**A wanted density for C (diamond) by adjusting the pressure**

Sought: the pressure that brings the density of C (diamond) to 3.590 g/cm³, within 0.007 g/cm³. Each run uses PBEsol in Quantum ESPRESSO. The available settings are 0, 5, 10, 15 and 20 GPa. No other setting can be run.

The search begins at 0 GPa, with a result of 3.555 g/cm³. It is known that pressure raises the density. Because the current value is too low, the next run used 5 GPa and obtained 3.594 g/cm³. That result is within the tolerance, and the search stops after two runs. An exact 3.590 g/cm³ would lie at roughly 4.49 GPa, interpolating between the runs.